This search looks for the biaxial strain in the (100) plane that brings the maximum atomic spin moment of CoNiRu (P2_1/m) to 1.167 μB within 0.005 μB. All runs use PBE in VASP 6.6.1. The crystal structures used here had been relaxed beforehand with PBEsol. For now, the runs are limited to the settings 0, +0.5, +1 and +1.5 %.

Starting at 0 %, the calculation gives 1.066 μB.

Too low at the extreme setting means the remaining settings are all on one side. The next run uses +1 % and returns 1.134 μB.

A straight line through the last two runs reaches the target at about +1.49 %. The nearest available setting is +1.5 %, which gives 1.164 μB.

With this result inside the tolerance, no further runs are needed.